This record follows a search for the share of Ru replaced by Fe that brings the lattice parameter c of ZnRu2Ge (P4/mmm) to 6.0136 Å, within 0.0300 Å. All runs used PET-OMat-S in UPET. Calculations are available only at the following settings: 0, 25, 50, 75 and 100 %.

A first calculation at 100 % yields 5.7599 Å. The first run was made at an extreme setting, and the result was below the target. Only one side of the range is left to try. With 50 % the value is 5.8005 Å. The value moved toward the target, though not far enough. A run further on, at 0 %, gives 6.0940 Å. From a linear estimate based on the last two runs, the target should lie at about 14 %. Running at 25 %, the closest available setting, gives 5.9619 Å. The closest result is 5.9619 Å, obtained with 25 %. That setting and its neighbour form the pair 0 % and 25 %, whose results bracket 6.0136 Å without either falling within the tolerance. A straight line between them meets the target at approximately 15 %.